The goal is the biaxial strain in the (001) plane at which Fe3Ni2Pd (C2/m) has a strain normal to the plane of 0.83 %, to within 0.20 %. Runs use EAM in LAMMPS 22 Jul 2025. The calculations can be run at -2, -1, +1 and +2 % and at no other settings.

We start at +1 % and obtain -0.80 %. So far the result is too low. It is known that a crystal that is stretched in a plane usually gets thinner across it, so -2 % is the next setting to try. It gives 1.92 %. From a linear estimate the target lies at about -0.8 %. Running at the nearest setting, -1 %, yields 0.91 %. That is close enough to the target of 0.83 %, and no further runs are needed.